## Finding the biaxial strain in the (0001) plane at which SiSnC2 (P6_3mc) reaches a target mean nearest-neighbour distance

We determine at what biaxial strain in the (0001) plane the mean nearest-neighbour distance of SiSnC2 (P6_3mc) comes to 1.9247 Å within a tolerance of 0.0009 Å. The calculations are carried out with PET-OMAD-S+D3(BJ) in UPET. Runs are available at -2.4, -1.6, -0.8 and 0 % and at no other setting.

We begin at −1.6 %, where the calculation yields 1.9314 Å.

As the current result is too high and stretching a crystal usually moves its atoms apart, the search continues on the side this indicates, with −2.4 %. That run gives 1.9252 Å. That is close enough to the target, so the search stops at this point, having taken two runs.